### Screening crystals that contain oxygen by density

Search over 14 crystals that contain oxygen for a density of 7.71 g/cm³, within 0.20 g/cm³. One SevenNet-l3i5+D3(BJ) calculation per candidate, run in SevenNet 0.13.0.

Candidates with their known mean atomic mass:

```json
[
  {"candidate": "TiSi2O6 (C222)", "mean atomic mass (u)": 22.2},
  {"candidate": "MgO (rock salt)", "mean atomic mass (u)": 20.2},
  {"candidate": "ScAsO4 (I-4)", "mean atomic mass (u)": 30.6},
  {"candidate": "BaMgTi2O6 (R3m)", "mean atomic mass (u)": 35.3},
  {"candidate": "LiZr2AlO6 (Pmm2)", "mean atomic mass (u)": 31.2},
  {"candidate": "BaCa3Zr4O12 (P-42m)", "mean atomic mass (u)": 40.7},
  {"candidate": "ZrTi2Pb3O9 (Cm)", "mean atomic mass (u)": 63.5},
  {"candidate": "RbHf2AlS4O2 (Cmmm)", "mean atomic mass (u)": 63.0},
  {"candidate": "Y2Al3GaIn2O12 (R3)", "mean atomic mass (u)": 37.5},
  {"candidate": "LuScBr2O2 (P4mm)", "mean atomic mass (u)": 68.6},
  {"candidate": "Sr2HfPbO6 (P4/mmm)", "mean atomic mass (u)": 65.7},
  {"candidate": "Ba7CaPb8O24 (Pm-3m)", "mean atomic mass (u)": 76.1},
  {"candidate": "Si2SnO6 (C222)", "mean atomic mass (u)": 30.1},
  {"candidate": "Si2GeO6 (C2)", "mean atomic mass (u)": 25.0}
]
```

Earlier results for crystals that contain oxygen show that those with a higher mean atomic mass mostly have a higher density. This guides the choice of the next candidate.

The search starts at LuScBr2O2, which gives a density of 6.09 g/cm³. To bring the value up, Ba7CaPb8O24 is chosen for its higher mean atomic mass (76.1 u). Result: 7.87 g/cm³. The result is close enough to 7.71 g/cm³, and the search ends with this crystal.